Task: among 11 crystals of space group P3m1, locate one whose volume per atom lies within 0.500 Å³ of 12.519 Å³. Each candidate gets its own PW91 calculation in GPAW 26.7.0.

Each candidate comes with a known mean atomic mass, as follows:

| candidate | mean atomic mass (u) |
|---|---|
| NiPtRuSi6 | 58 |
| GaAlAs2 | 62 |
| Cd3HgSeS3 | 89 |
| GaAlP2 | 40 |
| GaAlN2 | 31 |
| Mn2SeS | 55 |
| NiPdRuSi6 | 48 |
| YScAlN3 | 34 |
| Zn4TeSeS2 | 67 |
| NbSiC2 | 36 |
| ZnCd2SeS2 | 72 |

The choice follows a trend from earlier results: in crystals of space group P3m1, the mean atomic mass and volume per atom mostly rise together, so a higher mean atomic mass points to a larger volume per atom.

Starting candidate NiPdRuSi6. Result: 15.050 Å³. That is too high, so we move to a crystal with a lower mean atomic mass: GaAlP2, at 40 u. It gives 21.055 Å³. Against expectation, GaAlP2 takes us further from the target. Clearly the mean atomic mass is not the only factor. We carry on. Since the value is too high, we try GaAlN2, which has a lower mean atomic mass (31 u). Result: 11.389 Å³. We fit a straight line to the last two results and find a mean atomic mass of about 32 u. Among the rest, YScAlN3 (34 u) is nearest. It gives 11.490 Å³. That is too low, so we move to a crystal with a higher mean atomic mass: NbSiC2, at 36 u. It gives 12.387 Å³. This crystal fits 12.519 Å³, so the search closes after five runs.